In this section I look for the biaxial strain in the (001) plane that brings the volume per atom of BiBrO (Pnma) to 23.60 Å³, within 0.06 Å³, with calculations done in UPET at the PET-OMat-S level. Only the settings 0, +0.75, +1.5 and +2.25 % were available for the runs.

The first run, at +0.75 %, gives 23.44 Å³. Physics gives a clear hint here: stretching a crystal usually gives it more volume. With the value too low, the next setting to try was +2.25 %, and it produced 24.03 Å³. Drawing a straight line through the last two results, the target would be reached at about +1.16 %. The closest setting available is +1.5 %, and it gives 23.73 Å³. Neither +0.75 % nor +1.5 % meets the tolerance, although the target of 23.60 Å³ lies between their results and the two settings are neighbours. The closest result is 23.73 Å³, from +1.5 %. Drawing a straight line between both results gives about +1.16 % for the target.